## Screening of crystals of space group R3m for a given minimum direct gap

Among 10 crystals of space group R3m, we searched for one with a minimum direct gap of 2.50 eV to within 0.07 eV. Each candidate was calculated in turn with PBE as implemented in SIESTA 5.4.2.

The following table reports, for each candidate, the volume per atom obtained in earlier calculations.

| candidate | volume per atom (Å³) |
|---|---|
| NaCuBrCl | 21.9 |
| NaAgBrCl | 24.7 |
| Al3In2As3P2 | 25.0 |
| BaTiO3 | 13.4 |
| ScInCdO4 | 14.3 |
| NaAuBrCl | 31.0 |
| BaMgSO | 20.6 |
| SnPb6Te6Se | 34.7 |
| AlInCdO4 | 12.9 |
| Ge2SiN4 | 9.8 |

In earlier results for crystals of space group R3m, crystals whose volume per atom is larger mostly have a smaller minimum direct gap. We rely on this trend when selecting candidates. The first candidate was BaTiO3, with a minimum direct gap of 2.98 eV. To lower the result, the next candidate needed a larger volume per atom. BaMgSO, with 20.6 Å³, gave 2.51 eV. It is therefore the crystal that was looked for. The search required two runs.